The question was which of these 9 films that contain lanthanum reaches a band gap of 1.2 eV, give or take 0.1 eV. I worked through them one by one with r2SCAN+rVV10 in the unnamed code. For each candidate, the mean nearest-neighbour distance is known from calculations done before:

```json
[
  {"candidate": "LaI(11-20)", "crystal structure": "NiAs type", "film": "6.0 Å", "mean nearest-neighbour distance (Å)": 3.281},
  {"candidate": "La2Ni2Sn(100)", "crystal structure": "P4/mbm", "film": "11.2 Å", "mean nearest-neighbour distance (Å)": 2.666},
  {"candidate": "LaZnPO(100)", "crystal structure": "P4/nmm", "film": "10.0 Å", "mean nearest-neighbour distance (Å)": 2.344},
  {"candidate": "KLaTiO4(100)", "crystal structure": "P4/nmm", "film": "7.6 Å", "mean nearest-neighbour distance (Å)": 2.089},
  {"candidate": "LaNiBi(110)", "crystal structure": "half-Heusler", "film": "11.7 Å", "mean nearest-neighbour distance (Å)": 2.696},
  {"candidate": "LaTaO4(010)", "crystal structure": "P2/c", "film": "17.0 Å", "mean nearest-neighbour distance (Å)": 1.986},
  {"candidate": "KLaTi2O6(100)", "crystal structure": "I-42m", "film": "5.5 Å", "mean nearest-neighbour distance (Å)": 1.970},
  {"candidate": "LaY4N5(11-20)", "crystal structure": "R-3m", "film": "5.3 Å", "mean nearest-neighbour distance (Å)": 2.331},
  {"candidate": "LaY3O6(11-20)", "crystal structure": "P3m1", "film": "3.7 Å", "mean nearest-neighbour distance (Å)": 2.141}
]
```

The choice was guided by earlier results on films that contain lanthanum: those with a larger mean nearest-neighbour distance mostly have a smaller band gap. First up was LaI(11-20), at 0.0 eV. Too low. Next I took LaNiBi(110), whose mean nearest-neighbour distance is smaller (2.696 Å), and got 0.2 eV. That was too low. I tried LaZnPO(100) next, with a mean nearest-neighbour distance of 2.344 Å, which is smaller, and found 1.2 eV. That makes this the crystal I was after, matching 1.2 eV closely enough.